**Finding a target lattice parameter c among crystals of the NiAs type**

Among 13 crystals of the NiAs type, one is sought with a lattice parameter c of 5.187 Å, within 0.100 Å. Since each lattice parameter c must be calculated with AM05 in SIESTA, the candidates are taken one by one.

The following table gives the known mean atomic mass of every candidate.

| candidate | mean atomic mass (u) |
|---|---|
| TiTe | 87.7 |
| NiAs | 66.8 |
| CoP | 45.0 |
| PbS | 119.6 |
| AuSn | 157.8 |
| NiSb | 90.2 |
| CoBi | 134.0 |
| NiP | 44.8 |
| InSn | 116.8 |
| AlSb | 74.4 |
| NiBi | 133.8 |
| PtSb | 158.4 |
| AlN | 20.5 |

Among crystals of the NiAs type, a higher mean atomic mass has mostly been found together with a larger lattice parameter c in earlier results. The search makes use of this.

We begin with AuSn, which gives 5.558 Å.

This is too high, so a crystal with a lower mean atomic mass is chosen next: CoBi, with a mean atomic mass of 134.0 u. It gives 5.235 Å.

The result falls within the tolerance, and the search among the crystals stops here after two runs.